Out of 9 crystals of four elements, we look for a crystal whose effective electron mass comes to 0.408 mₑ, allowing 0.040 mₑ. Its effective electron mass is computed candidate by candidate with PBEsol in the unnamed code.

The band gap of every candidate is already known from earlier calculations, as the following table shows.

\begin{tabular}{lrr}
\hline
candidate & structure & band gap (eV) \\
\hline
Zn2CdWO6 & Imm2 & 1.36 \\
Si4GeSnN8 & Pm & 2.72 \\
YAl2BO6 & R32 & 3.23 \\
LaYSi2O7 & C2 & 4.75 \\
Al5In2Sb6As & Cm & 0.58 \\
AgHgAsO3 & Cc & 1.63 \\
Ca6BiSbN2 & Fm-3m & 0.32 \\
AlIn2B3N6 & P31m & 1.97 \\
Li2CuPS4 & I-4 & 2.06 \\
\hline
\end{tabular}

The choice of candidates is guided by what earlier results show for crystals of four elements, namely that those with a larger band gap mostly have a larger effective electron mass.

The search begins with Al5In2Sb6As, which yields 0.067 mₑ. Because the last value is too low, the next candidate should have a larger band gap. AgHgAsO3, at 1.63 eV, is chosen and yields 2.380 mₑ. Being above the target, the result points toward a smaller band gap, so we calculate Zn2CdWO6 (1.36 eV) and find 0.426 mₑ. Because this result meets the target of 0.408 mₑ within the tolerance, this crystal is the one the search was after.